For Si3Sn (R3m) I looked for the share of Si replaced by Ge that gives a lattice parameter c of 20.167 Å, accepting a deviation of up to 0.040 Å. The calculations were done with PBE in VASP 6.6.1. The settings open to me are 0, 33.3, 66.7 and 100 %. Nothing in between can be run.

A first calculation at 33.3 % yields 20.274 Å.

Too high. A single run gives no direction, so I added a run at 0 % and got 20.050 Å. No setting meets the target. The target of 20.167 Å lies between the results for 0 % and 33.3 %, which are neighbours, but neither is within tolerance. The closest is 33.3 % with 20.274 Å. A straight line between the two results reaches 20.167 Å at about 17 %.